### Selecting from crystals that contain calcium by minimum direct gap

We have 12 crystals that contain calcium and want one with a minimum direct gap of 0.650 eV, allowing 0.100 eV. Calculations with r2SCAN+SOC in the unnamed plane-wave code are made for one candidate at a time.

Earlier calculations have already provided the mean nearest-neighbour distance for all candidates. They are collected in the following table.

<table>
<tr><th>candidate</th><th>mean nearest-neighbour distance (Å)</th></tr>
<tr><td>CaHfO3 (cubic perovskite)</td><td>2.2091</td></tr>
<tr><td>BaCaTi2O6 (Fm-3m)</td><td>2.1268</td></tr>
<tr><td>Ba2CaTeO6 (Fm-3m)</td><td>2.1741</td></tr>
<tr><td>CaMoO4 (I4_1/a)</td><td>1.8875</td></tr>
<tr><td>CaTi2PbO6 (P4mm)</td><td>1.9816</td></tr>
<tr><td>Ca3SiSe (P3m1)</td><td>2.9615</td></tr>
<tr><td>CaCu2SiSeS3 (Cm)</td><td>2.2642</td></tr>
<tr><td>CaCd3O4 (Pm-3m)</td><td>2.3617</td></tr>
<tr><td>CaWS4 (I4_1/a)</td><td>2.3238</td></tr>
<tr><td>Ca3SiTe (P-6m2)</td><td>3.1067</td></tr>
<tr><td>CaZrSeC (P3m1)</td><td>2.2622</td></tr>
<tr><td>Ca3SiS (P3m1)</td><td>2.8865</td></tr>
</table>

To choose the next candidate, we use a trend seen in earlier results for crystals that contain calcium: where the mean nearest-neighbour distance is larger, the minimum direct gap is mostly smaller.

Starting with CaCd3O4, we obtain 1.502 eV. This is too high, so we turn to a crystal with a larger mean nearest-neighbour distance: Ca3SiSe, whose mean nearest-neighbour distance is 2.9615 Å. It gives 1.100 eV. Too high, then, and so the next candidate should have a larger mean nearest-neighbour distance. We take Ca3SiTe (3.1067 Å) and find 0.660 eV. That is close enough to the target of 0.650 eV, so this crystal is our answer.